Target band gap for WMoSe4 (P-3m1): scan of pressure

The band gap of WMoSe4 (P-3m1) is to reach 0.83 eV within 0.01 eV. The pressure needed is found by calculations with rev-vdW-DF2 in VASP 6.6.1. Calculations can be run at 0, 1.5, 3 and 6 GPa and at no other settings.

The first run, at 6 GPa, gives 0.55 eV. 3 GPa is tried next, as the first run, made at the outermost setting, came out too low and left settings on one side only. Result: 0.66 eV. A straight line through the last two results points to about -1.6 GPa. The nearest setting, 0 GPa, gives 0.83 eV. That matches 0.83 eV within tolerance, and the search stops here, after three runs.